## Crystals that contain thallium screened for a given density

This search went through 10 crystals that contain thallium to find one with a density of 12.81 g/cm³, within 0.20 g/cm³, with the density obtained for each candidate in turn from PBE calculations in VASP 6.6.1. The mean atomic mass of each candidate was already known and is listed below.

| candidate | structure | mean atomic mass (u) |
|---|---|---|
| LaTlSeS | R3m | 113.6 |
| Zn3TlPt3Sn | Amm2 | 138.1 |
| Tl3SbO3 | R3m | 111.8 |
| TlCuC2O6 | R-3 | 38.8 |
| Na3TlTe3 | Pm-3m | 93.7 |
| MgHfTlAg | F-43m | 128.8 |
| InTlSe2 | I4/mcm | 119.3 |
| Tl2HCl | P4/mbm | 111.3 |
| Ga2TlSb3 | I-4m2 | 118.2 |
| LiTl2FeF6 | P-3m1 | 58.6 |

Previous results for crystals that contain thallium pointed to a higher density in those with a higher mean atomic mass, and this served as the guide for the search.

First, LaTlSeS was calculated, giving a density of 6.04 g/cm³. With the result too low, we chose Zn3TlPt3Sn, whose mean atomic mass of 138.1 u was higher. Its calculation gave 12.90 g/cm³. This was the crystal we had been looking for, and the search ended there.